For SrTiAl2O6 (R32), at which pressure does the volume per atom come to 9.831 Å³ within 0.020 Å³? This is settled by rSCAN calculations in GPAW. We can run at 0, 2.5, 5 and 7.5 GPa and at no other settings.

We begin at 0 GPa, which gives 10.094 Å³. Current result too high. Physically, pressure lowers the volume per atom. That points towards 2.5 GPa, which returns 9.951 Å³. A straight line through the last two runs reaches the target at about 4.6 GPa. The nearest setting available is 5 GPa, which gives 9.820 Å³. This meets the target of 9.831 Å³ to within the tolerance, and the search ends.